# Locating a prescribed band gap within crystals that contain tin

The aim is to find, among 14 crystals that contain tin, one with a band gap of 2.6 eV, within 0.1 eV. Candidates are calculated one after the other with revTPSS in VASP. The geometries had been relaxed with PBEsol before the present calculations.

The candidates and their known mean atomic masses:

```
candidate	structure	mean atomic mass (u)
InAuSn2	P4mm	137.30
Sr2ZrSnO6	I4/m	48.12
SnPbTe2	P4/nmm	145.28
ZrSi2SnO8	Immm	32.84
SnS2	Fd-3m	60.94
Nb2Sn2Pb4O13	Imm2	69.52
GeSn3O8	Cmmm	46.40
MnAg2SnS4	I-42m	64.70
Ca3SnO	Pm-3m	50.99
Mn3Co3Sn2	P-4m2	72.38
SnSiO4	Cmmm	35.13
Cu2SnS3	Imm2	57.00
Si2GeSnO8	Immm	31.29
Ge3Sn2Te2Se2S	Cm	90.05
```

For crystals that contain tin, earlier results link a higher mean atomic mass to a smaller band gap in most cases. Candidates are chosen with this in mind.

1. Run 1: MnAg2SnS4, with a band gap of 0.0 eV.
2. The value is too low. The candidate Si2GeSnO8 has a lower mean atomic mass, 31.29 u, and its result is 2.7 eV.

With this result inside the tolerance, the crystal is identified and the search is complete after two runs.